Among 11 films that contain titanium, we looked for a density of states near the Fermi level of 0.84 states/eV per atom to within 0.02 states/eV per atom, calculating one candidate at a time with LDA in CP2K.

From earlier calculations we had the following values of mean nearest-neighbour distance for the candidates.

<table>
<tr><th>candidate</th><th>crystal structure</th><th>film</th><th>mean nearest-neighbour distance (Å)</th></tr>
<tr><td>ZrTiSi2(010)</td><td>P2_1/m</td><td>7.4 Å</td><td>2.47</td></tr>
<tr><td>TiNiSi4(11-20)</td><td>R-3m</td><td>5.5 Å</td><td>2.30</td></tr>
<tr><td>TiSi(010)</td><td>Cmmm</td><td>8.3 Å</td><td>2.60</td></tr>
<tr><td>Ti2SiGe3(100)</td><td>C2</td><td>6.5 Å</td><td>2.54</td></tr>
<tr><td>ScTiN2(010)</td><td>Pmmn</td><td>8.8 Å</td><td>2.07</td></tr>
<tr><td>Ti4CN(100)</td><td>I-4m2</td><td>8.3 Å</td><td>2.02</td></tr>
<tr><td>TiSi2(100)</td><td>Cmcm</td><td>5.3 Å</td><td>2.47</td></tr>
<tr><td>TiCu(001)</td><td>P4/nmm</td><td>11.7 Å</td><td>2.53</td></tr>
<tr><td>Ti2N(001)</td><td>I4_1/amd</td><td>6.7 Å</td><td>2.02</td></tr>
<tr><td>TiSiGe(001)</td><td>C2/c</td><td>10.9 Å</td><td>2.52</td></tr>
<tr><td>TiAg(110)</td><td>P4/nmm</td><td>6.1 Å</td><td>2.75</td></tr>
</table>

For films that contain titanium, earlier results indicated that the density of states near the Fermi level is mostly higher where the mean nearest-neighbour distance is larger. The choice was guided by this. The search began with Ti2SiGe3(100). Its density of states near the Fermi level was 0.64 states/eV per atom. This was too low, so a crystal with a larger mean nearest-neighbour distance came next: TiAg(110), whose mean nearest-neighbour distance is 2.75 Å. It gave 1.22 states/eV per atom. A linear estimate gave about 2.61 Å for the mean nearest-neighbour distance. The closest candidate left was TiSi(010), with 2.60 Å, and it came out at 0.84 states/eV per atom. The result was within the tolerance, and the search ended with this crystal.